## A crystal with a specified maximum zone-centre phonon frequency without LO shift from among crystals of space group C2/m that contain tin

Calculations with the unnamed code at the PBEsol level were carried out candidate by candidate to find which of 14 crystals of space group C2/m that contain tin has a maximum zone-centre phonon frequency without LO shift of 418 cm⁻¹ within 30 cm⁻¹.

Earlier calculations provide the mean nearest-neighbour distance for every candidate, as summarized below.

| candidate | mean nearest-neighbour distance (Å) |
|---|---|
| Ni3Sn2Bi2 | 2.63 |
| Al4SnO8 | 1.83 |
| Sr4TiSnO8 | 2.10 |
| SiGeSn | 2.47 |
| CuAu5Sn6 | 2.74 |
| Ni3Sn2Sb2 | 2.57 |
| CdSn5Se6 | 2.89 |
| SnPb3 | 3.37 |
| CdSn5S6 | 2.77 |
| Si3Ge2SnN8 | 1.86 |
| CaCu2Sn2 | 2.65 |
| SiSn3O8 | 1.90 |
| Sn5PbSe6 | 2.96 |
| Sn5PbS6 | 2.85 |

The choice among the candidates is guided by earlier results for crystals of space group C2/m that contain tin, in which a larger mean nearest-neighbour distance mostly came with a lower maximum zone-centre phonon frequency without LO shift.

For the first candidate, CuAu5Sn6, the calculation gives 205 cm⁻¹.

As the result is too low, SiGeSn was taken next because of its smaller mean nearest-neighbour distance, 2.47 Å, and it gives 421 cm⁻¹.

As this value agrees with 418 cm⁻¹ within the tolerance, this is the crystal sought, and the search ends here.